Among 11 crystals that contain cadmium, the task is to find one with an effective hole mass of 0.151 mₑ, within 0.010 mₑ. Candidates were run with PBEsol in GPAW, one by one.

For reference, here is the band gap of every candidate, taken from previous calculations.

```json
[
  {"candidate": "Ca2MgCd3Sb4", "structure": "Cm", "band gap (eV)": 0.35},
  {"candidate": "Cd8Se7S", "structure": "Pm", "band gap (eV)": 0.55},
  {"candidate": "ZnCd3SeS3", "structure": "P3m1", "band gap (eV)": 0.66},
  {"candidate": "CdZnS2", "structure": "Pm", "band gap (eV)": 1.25},
  {"candidate": "BaSrCd4P4", "structure": "C2/m", "band gap (eV)": 0.72},
  {"candidate": "GaIn3Cd2S8", "structure": "C2", "band gap (eV)": 0.89},
  {"candidate": "Zn2Cd2Se3S", "structure": "Fmm2", "band gap (eV)": 0.84},
  {"candidate": "BeCd2Te2S", "structure": "I-4m2", "band gap (eV)": 0.95},
  {"candidate": "AlCdPS", "structure": "R3m", "band gap (eV)": 1.78},
  {"candidate": "Cd4Se3S", "structure": "Cm", "band gap (eV)": 0.61},
  {"candidate": "RbYCdAs2", "structure": "Cmc2_1", "band gap (eV)": 0.79}
]
```

Earlier results for crystals that contain cadmium show that those with a larger band gap mostly have a larger effective hole mass. This guides the choice of the next candidate. The search begins with AlCdPS, which gives 0.332 mₑ. That is too high, so a crystal with a smaller band gap comes next: CdZnS2, with a band gap of 1.25 eV. It gives 0.352 mₑ. With CdZnS2 the value went the wrong way, contrary to the rule of thumb. Clearly the band gap does not decide everything, and the search goes on. Since the value is too high, the next candidate should have a smaller band gap. That is Cd4Se3S, at 0.61 eV, and it yields 0.193 mₑ. A straight-line estimate through the last two results lands at a band gap of about 0.44 eV. Since Ca2MgCd3Sb4, at 0.35 eV, is closest among the rest, it was run next and gave 0.158 mₑ. This crystal is the one we were looking for, so the search stops here.